### Finding the biaxial strain in the (11-20) plane that gives W4Mo3N7 (P-6m2) its target strain normal to the plane

For W4Mo3N7 (P-6m2), we are looking for the biaxial strain in the (11-20) plane that gives a strain normal to the plane of -0.69 % within 0.20 %. Each run is an r2SCAN calculation in VASP. Only -2.4, -1.2, +1.2 and +2.4 % are open to us as settings for the runs.

At -1.2 %, the starting point, the result is 0.82 %.

Our current value is too high, and a crystal that is stretched in a plane usually gets thinner across it. That tells us which side to search, so the next setting was +1.2 %, giving -0.78 %.

This meets the target of -0.69 % within the tolerance, and the search is finished.